## Candidates among crystals of space group P4mm that contain silver for a chosen shear modulus

The search covers 11 crystals of space group P4mm that contain silver, and ends when a candidate with a shear modulus of 44.1 GPa, within 0.8 GPa, is found. Each EAM calculation is done in LAMMPS.

The candidates and their mean nearest-neighbour distance, taken from earlier calculations, are shown below.

```
candidate  mean nearest-neighbour distance (Å)
Fe2Ag3Pd3                                 2.72
Ag2Au3Pt                                  2.82
Co2NiAg                                   2.53
Fe2Co3Ag3                                 2.55
Co2CuAg                                   2.54
Cu3Ag3Au2                                 2.69
Ag3Au2Pd3                                 2.79
Ti7Al4Ag3                                 2.87
CoCuAg2                                   2.62
NiCu2Ag                                   2.57
CoCu2Ag3                                  2.63
```

Among crystals of space group P4mm that contain silver, a larger mean nearest-neighbour distance has mostly gone with a lower shear modulus in earlier results. The search uses this to pick the next candidate.

NiCu2Ag is tried first and gives 29.1 GPa.

The value is below the target. The next candidate has a smaller mean nearest-neighbour distance: Co2NiAg, at 2.53 Å, which gives 46.3 GPa.

A straight line through the last two results puts the target at a mean nearest-neighbour distance of about 2.54 Å. Of the candidates left, Co2CuAg comes nearest (2.54 Å), and it gives 44.5 GPa.

This crystal is therefore the one that was looked for, and no further candidates need checking.